This search covers 9 crystals that contain titanium. We seek a formation energy of -0.7568 eV/atom within 0.1000 eV/atom. Each candidate is calculated in turn with PBE in Quantum ESPRESSO 7.5. Earlier calculations give the mean nearest-neighbour distance of each candidate:

| candidate | mean nearest-neighbour distance (Å) |
|---|---|
| Ti2SeS (P-6m2) | 2.52 |
| Ti2ZnCdSe2C2 (Pmm2) | 2.16 |
| KTiH3 (cubic perovskite) | 2.16 |
| Cs2MgTiBr6 (P-3m1) | 2.94 |
| ZrTiSi2O8 (Pmm2) | 1.74 |
| TiTaCuRu (F-43m) | 2.70 |
| TiTaO4 (Cmmm) | 2.01 |
| ZrTiGe2O6 (Pmm2) | 1.96 |
| MgTi2O4 (Cmcm) | 2.04 |

The choice follows a trend from earlier results for crystals that contain titanium: where the mean nearest-neighbour distance is larger, the formation energy is mostly higher.

For TiTaO4, the first candidate, the formation energy is -2.8492 eV/atom.

Below the target, the search moves to a larger mean nearest-neighbour distance and takes TiTaCuRu (2.70 Å). This gives -0.1914 eV/atom.

The last two results suggest, by a linear estimate, a mean nearest-neighbour distance of about 2.55 Å. Ti2SeS is closest among those left, at 2.52 Å. It yields -1.2620 eV/atom.

The search ended without a match. The results so far and the search rule place the wanted mean nearest-neighbour distance between 2.52 Å and 2.70 Å. No untried candidate falls in that range. The closest result was that of Ti2SeS, at -1.2620 eV/atom.